At what biaxial strain in the (001) plane does the minimum direct gap of Hg3Bi2S2Cl8 (C2/m) come to 3.56 eV, within 0.01 eV? This is answered by calculations with r2SCAN+D3(BJ), carried out in VASP. The data set contains runs for -3, -2, -1 and 0 %, and for no other settings.

The first run, at 0 %, gives 3.48 eV. The first run used a setting at one end of the available range, and its value came out too low. Only settings on one side of it remain, so the next run uses −1 %. It gives 3.52 eV.

Following a straight line through the two most recent runs, the target would be met at roughly −2.0 %. At −2 %, the nearest setting, the result is 3.56 eV. This meets the target of 3.56 eV within the tolerance. The search took three runs in total.